# Screening crystals that contain tantalum for formation energy

Given 16 crystals that contain tantalum, we look for one whose formation energy equals -1.338 eV/atom within 0.100 eV/atom, calculating candidates one by one with r2SCAN in VASP 6.6.1.

The mean nearest-neighbour distance of each candidate is known from earlier calculations and is listed below.

| candidate | mean nearest-neighbour distance (Å) |
|---|---|
| Ta3Nb2N5 (Amm2) | 2.2213 |
| TaW2Si3Ge3 (I4mm) | 2.6491 |
| TaWMo (Amm2) | 2.7583 |
| TaNbN2 (P-6) | 2.0803 |
| TaAlRu2 (Heusler) | 2.6640 |
| HfTaNb2C4 (R3m) | 2.2453 |
| TaNbSe8 (P422) | 2.5668 |
| ScTa2InO8 (P2) | 1.9606 |
| TaNbAs4 (P2/c) | 2.6041 |
| Ta2NbC3 (P-6m2) | 2.1437 |
| TaNb3PN3 (Pm) | 2.2779 |
| ZrTi2TaSi8 (Amm2) | 2.5129 |
| TaNb2Al9 (Immm) | 2.7075 |
| TaW4Mo3 (Pm) | 2.6072 |
| ZrTa3Si4 (Pmmm) | 2.6215 |
| KNaTa2O6 (R3) | 2.0453 |

Among crystals that contain tantalum, a larger mean nearest-neighbour distance mostly goes with a higher formation energy, according to earlier results. The search uses this rule. Start with TaWMo. The result is -0.118 eV/atom. This result is too high. A crystal with a smaller mean nearest-neighbour distance is tried next. That is ZrTi2TaSi8, with a mean nearest-neighbour distance of 2.5129 Å. It gives -0.494 eV/atom. A linear estimate based on the last two runs points to a mean nearest-neighbour distance of about 1.9621 Å. ScTa2InO8, at 1.9606 Å, is the nearest remaining choice and gives -3.080 eV/atom. Linear estimate from the last two points: a mean nearest-neighbour distance of about 2.3326 Å. The closest remaining candidate is TaNb3PN3, at 2.2779 Å, which gives -1.081 eV/atom. A straight line through the last two results puts the target at a mean nearest-neighbour distance of about 2.2371 Å. Of the remaining candidates, HfTaNb2C4 comes nearest (2.2453 Å). It gives -0.848 eV/atom. HfTaNb2C4 does not follow the expected trend, and its result lies further from the target. Factors other than the mean nearest-neighbour distance play a part. We continue. Since that is too high, we pick a crystal with a smaller mean nearest-neighbour distance, namely TaNbN2 at 2.0803 Å. It gives -1.381 eV/atom. The search therefore ends with this crystal.